# ZrHfTi2N4 (Cmmm): the biaxial strain in the (001) plane that gives the wanted mean nearest-neighbour distance

The aim is a mean nearest-neighbour distance of 2.195 Å for ZrHfTi2N4 (Cmmm), within 0.001 Å. The biaxial strain in the (001) plane required is searched for with PET-OMAD-S in UPET. No settings other than 0, +1.5, +3 and +4.5 % were considered in the runs.

The first calculation, at 0 %, results in 2.181 Å. It is known that stretching a crystal usually moves its atoms apart. As the current value is too low, +3 % is run next and gives 2.201 Å. The target is estimated at about +2.1 % by a straight line through the last two points. A run at +1.5 %, the nearest available setting, gives 2.194 Å. This result lies within the tolerance, so no further runs are made.